Adjustment of the share of Ga replaced by Al for a chosen mean nearest-neighbour distance of GaP (zinc blende)

I searched for the share of Ga replaced by Al at which the calculated mean nearest-neighbour distance of GaP (zinc blende) equals 2.352 Å within 0.001 Å. All runs used PBEsol+D3(BJ) in SIESTA 5.4.2. I could run the calculations only at the following settings: 0, 25, 50, 75 and 100 %.

The starting point was 75 %, where the value came out as 2.355 Å. Too high a value and no indication of direction led to a second run, at 100 %, which yielded 2.358 Å.

A straight line through the last two runs reaches the target at about 50 %. The nearest available setting is 50 %, and it gave 2.352 Å. The result meets the target of 2.352 Å within the tolerance, which ended the search after three runs.